The question is which of 16 crystals of space group R-3 has a density of 10.076 g/cm³, within 0.200 g/cm³. I answer it by calculating the candidates one after another with PBEsol in VASP.

Here is the mean atomic mass of every candidate, known in advance.

\begin{tabular}{lr}
\hline
candidate & mean atomic mass (u) \\
\hline
Si & 28.09 \\
Ba2Zr2Hf3O12 & 62.35 \\
RbSn2N3O12 & 30.94 \\
Na6InAuS4 & 48.16 \\
Li2TaNbS6 & 48.01 \\
Ba2LaSbO6 & 63.13 \\
LiAuF6 & 39.74 \\
Y2AlGaO6 & 37.05 \\
Ba2InSbO6 & 60.72 \\
ZnCd3Se8 & 86.20 \\
MgGeSe3 & 66.77 \\
PTe3H & 82.96 \\
AlGaB2O6 & 21.43 \\
Zr3CN & 59.94 \\
NiPt3As8 & 103.61 \\
Ba2LaIrO6 & 70.18 \\
\hline
\end{tabular}

Among crystals of space group R-3, earlier results show that a higher mean atomic mass mostly goes with a higher density. I let this guide which candidate to try. The first calculation, for Y2AlGaO6, gives 5.863 g/cm³. The value is below the target. I therefore chose PTe3H, with its higher mean atomic mass of 82.96 u, and got 6.403 g/cm³. The value is too low. So the next pick is NiPt3As8, whose mean atomic mass is higher, at 103.61 u. It gives 9.939 g/cm³. I therefore ended the search here, since this is the crystal I set out to find.